The pressure is sought at which the band gap of ZnGeSeS (P-6m2) comes to 0.38 eV (tolerance 0.03 eV). Method: PBE in CP2K. The crystal structures were relaxed beforehand with rev-vdW-DF2. The calculations can be run at 0, 1.5, 3 and 6 GPa and at no other setting.

First, at 0 GPa, the result is 0.51 eV.

Since the first run, at an end setting, already gave a value that is too high, only one side is left. Next: 3 GPa, giving 0.16 eV.

The last two runs, joined by a straight line, point to about 1.1 GPa. At 1.5 GPa, the closest available, the result is 0.37 eV.

The result is close enough to 0.38 eV, so the search is complete after three runs.